Target: a mean nearest-neighbour distance of 2.44 Å for Al4Te2SeS (P3m1), within 0.01 Å. Setting varied: pressure. Method: r2SCAN+D4 in the unnamed code. The data set covers 0, 2, 4 and 8 GPa and no other settings.

First run: at 0 GPa, 2.52 Å. The current value is too high. The next setting is 4 GPa, because pressure usually brings the atoms closer together. The result is 2.48 Å. A linear estimate places the target at about 8.0 GPa. So the next run is at 8 GPa, which gives 2.45 Å. This is close enough to 2.44 Å. The search is complete.